**Setting the biaxial strain in the (0001) plane to match a wanted volume per atom for Zn2HgTe2Se (P3m1)**

Goal of this workflow: a volume per atom of 27.16 Å³ (within 0.07 Å³) for Zn2HgTe2Se (P3m1), reached by adjusting the biaxial strain in the (0001) plane. Each run is a PBE+D3 calculation in GPAW. The set of settings that can be run is fixed to -3.6, -2.4, -1.2 and 0 %.

To begin, we calculate at -1.2 %. The result is 28.01 Å³. Running -2.4 % next gives 27.57 Å³. This setting was chosen because the value was too high and stretching a crystal usually gives it more volume. Going by a straight line through the two latest results, the target should be at roughly -3.5 %. So we take -3.6 %, the nearest available, and obtain 27.13 Å³. Since the value is within the tolerance, the workflow stops at this point.

For reference, here are all of the runs from this section in the order they were made.

\begin{tabular}{lr}
\hline
strain (\%) & volume per atom (Å³) \\
\hline
-1.2 & 28.01 \\
-2.4 & 27.57 \\
-3.6 & 27.13 \\
\hline
\end{tabular}